The aim is to identify which of 9 crystals of three elements has an effective electron mass of 0.115 mₑ within 0.020 mₑ. Candidates are calculated one after another with rSCAN in GPAW. Values of minimum direct gap from earlier calculations are given for each candidate in the following table.

| candidate | minimum direct gap (eV) |
|---|---|
| YAlN2 (P3m1) | 3.0 |
| LaTaO4 (P-4m2) | 3.1 |
| YAlP2 (P3m1) | 1.9 |
| Li7AgO4 (P-43m) | 3.0 |
| AlGa2As3 (I-4m2) | 1.4 |
| KLuS2 (R-3m) | 3.6 |
| B3AsP2 (P3m1) | 2.9 |
| Rb2TeBr6 (Fm-3m) | 2.4 |
| YAlAs2 (P3m1) | 1.7 |

In earlier results for crystals of three elements, the effective electron mass is mostly larger when the minimum direct gap is larger. The selection of candidates is based on this. For Rb2TeBr6, the first candidate, the calculated effective electron mass is 0.406 mₑ. This result is above the target, so a crystal with a smaller minimum direct gap is taken next: AlGa2As3, whose minimum direct gap is 1.4 eV. It gives 0.081 mₑ. A linear estimate from the last two results places the target near a minimum direct gap of 1.5 eV. The closest remaining candidate is YAlAs2, at 1.7 eV, which yields 0.137 mₑ. The search was ended at this stage. According to the guiding rule and the values computed so far, a minimum direct gap between 1.4 eV and 1.7 eV would be required. None of the untried candidates has a minimum direct gap in that range. The closest value, 0.137 mₑ, was obtained for YAlAs2.